Results of the band gap search over crystals that contain zinc

Which of the 13 crystals that contain zinc has a band gap of 1.243 eV, give or take 0.070 eV? I checked one candidate at a time with revPBE+D3(BJ) calculations in CP2K.

Here is the formation energy for each candidate, taken from earlier calculations:

| candidate | structure | formation energy (eV/atom) |
|---|---|---|
| Zn2As2O7 | C2/m | -1.0513 |
| K4ZnAsP | R3m | -0.3833 |
| ZnCdTe2 | I-42d | -0.3179 |
| Zn2GeP2Cl2 | C2 | -0.2828 |
| Zn3CdF8 | C2/m | -2.1392 |
| Zn3CdO4 | Pm | -1.2022 |
| Zn2Hg2SeS3 | P3m1 | -0.4856 |
| ZnAg | CsCl type | -0.0678 |
| Zn5CdSeS5 | P3m1 | -0.8333 |
| Zn4CdSe4S | Imm2 | -0.6573 |
| Zn5TeSe4 | I-4m2 | -0.5766 |
| ZnGeN2 | P3m1 | -0.0012 |
| Cs4ZnAsP | R3m | -0.3214 |

To choose, I relied on what earlier results show for crystals that contain zinc: where the formation energy is higher, the band gap is mostly smaller.

The first candidate was Zn5CdSeS5, and its band gap came out as 1.415 eV. To bring the value down, I chose Zn4CdSe4S, with a higher formation energy of -0.6573 eV/atom, and it gave 1.249 eV. That matches the target of 1.243 eV, so the search among the crystals ended here after two runs.